### Finding a crystal among crystals that contain aluminium that has the wanted effective hole mass

This entry follows a search through 11 crystals that contain aluminium for an effective hole mass of 0.17 mₑ, within 0.01 mₑ. Each candidate is calculated in turn with r2SCAN+D3(BJ), using VASP 6.6.1. These calculations start from structures that were relaxed with r2SCAN beforehand.

The band gap of every candidate is already known from earlier calculations:

| candidate | structure | band gap (eV) |
|---|---|---|
| Al5As4P | R3m | 1.740 |
| Al2Ga3InAs6 | Pm | 1.034 |
| Al4Ga2Sb5As | Cm | 0.826 |
| Al5SbAs3P | Cm | 1.134 |
| Al5Sb3As2 | R3m | 0.819 |
| AlGaIn4As6 | Cm | 0.455 |
| Al7Sb2P5 | R3m | 0.418 |
| MgAlInO4 | Imma | 3.381 |
| AlIn5P6 | Cm | 1.390 |
| AlGa5Sb2As4 | P1 | 0.693 |
| Al2AsP | R3m | 1.723 |

In earlier results for crystals that contain aluminium, the ones with a larger band gap have mostly had a larger effective hole mass too. We use this to pick the next candidate.

Starting with AlGa5Sb2As4, we get 0.11 mₑ.

The result is below the target, so the next candidate should have a larger band gap. Al4Ga2Sb5As, with 0.826 eV, comes out at 0.17 mₑ.

That fits, so the search stops with this crystal.